It is asked which of 10 crystals that contain silicon has a minimum optical phonon frequency of 76.5 cm⁻¹, within 8.0 cm⁻¹. The minimum optical phonon frequency is calculated with r2SCAN+rVV10 in VASP for one candidate at a time. The volume per atom of each candidate is known from earlier calculations and is listed in the table below.

| candidate | structure | volume per atom (Å³) |
|---|---|---|
| SiS2 | Ibam | 24.2 |
| TiSiC2 | P3m1 | 11.6 |
| HfSiTe | P4/nmm | 22.1 |
| HfSiSe | P4/nmm | 18.0 |
| SiC | P6_3/mmc | 14.8 |
| HfSiS | P4/nmm | 16.4 |
| RuSi2 | fluorite | 14.9 |
| NiSi2 | fluorite | 12.9 |
| SiTe2 | CdI2 type | 28.1 |
| PtSiSnC | R3m | 15.2 |

The choice is guided by a trend seen in earlier results for crystals that contain silicon: among them, a larger volume per atom mostly goes with a lower minimum optical phonon frequency. For the first candidate, HfSiSe, the calculation gives 95.5 cm⁻¹. The value is too high. The next candidate is therefore SiS2, whose volume per atom is larger, at 24.2 Å³, and for which 82.0 cm⁻¹ is obtained. This crystal meets the target of 76.5 cm⁻¹ within the tolerance and is thus the one that was sought. The search required two runs.